Using SevenNet-0 in SevenNet 0.13.0, the elastic constant C11 is calculated for candidates from 12 crystals of space group P-43m in turn until one lies within 2 GPa of 61 GPa. The table lists the mean nearest-neighbour distance of each candidate, taken from earlier calculations.

```
candidate  mean nearest-neighbour distance (Å)
Al4AsP3                                 2.3964
Zn3CdO4                                 2.0420
Y4ZnAs4O                                2.3340
Al4Sb3As                                2.5842
Zn3CdSe4                                2.5196
TiSi3Ge4                                2.4529
Ga4Sb3P                                 2.5348
GaIn3As4                                2.5822
GaIn3P4                                 2.4780
TaSi3Ge4                                2.4539
Be4Se3O                                 1.9428
Si5Ge3                                  2.3891
```

The candidates are crystals of space group P-43m. For such crystals of space group P-43m, earlier results link a larger mean nearest-neighbour distance with a lower elastic constant C11 in most cases. The choice relies on this link. The first calculation, for Y4ZnAs4O, yields an elastic constant C11 of 89 GPa. Since the value is above the target, a crystal with a larger mean nearest-neighbour distance is chosen next. This is Ga4Sb3P (2.5348 Å), which gives 61 GPa. The result matches the target of 61 GPa within the tolerance, so this crystal is the one sought.